### A search among crystals that contain tungsten for a target mean nearest-neighbour distance

Among 9 crystals that contain tungsten, one with a mean nearest-neighbour distance of 2.05 Å within 0.03 Å is sought. Candidates are calculated one after the other with rVV10 using VASP 6.6.1.

Values of the mean atomic mass, available beforehand for every candidate, are collected in the table below.

| candidate | structure | mean atomic mass (u) |
|---|---|---|
| WO2 | P6_3/mmc | 71.95 |
| WMo | Cmmm | 139.90 |
| WMoTe3S | P3m1 | 115.77 |
| W3MoSe8 | P-6m2 | 106.60 |
| WTe2 | R3m | 146.35 |
| CoWSi | Pnma | 90.29 |
| ReW2 | Fmmm | 184.63 |
| W3SnSe4S4 | P-6m2 | 92.86 |
| Re3WO12 | Pmm2 | 58.40 |

In selecting candidates, use is made of the observation, based on earlier results for crystals that contain tungsten, that a higher mean atomic mass is mostly associated with a larger mean nearest-neighbour distance.

The calculation for WMo, taken first, gives 2.77 Å.

To lower the result, a candidate with a lower mean atomic mass is selected, namely Re3WO12 (58.40 u). It yields 1.83 Å.

Drawing a straight line through the two most recent results, the target corresponds to a mean atomic mass of roughly 77.47 u. Among the candidates left, WO2, with 71.95 u, lies closest, and its calculation gives 2.07 Å.

The deviation from the target lies within the tolerance. This crystal is accordingly the one sought, found after three runs.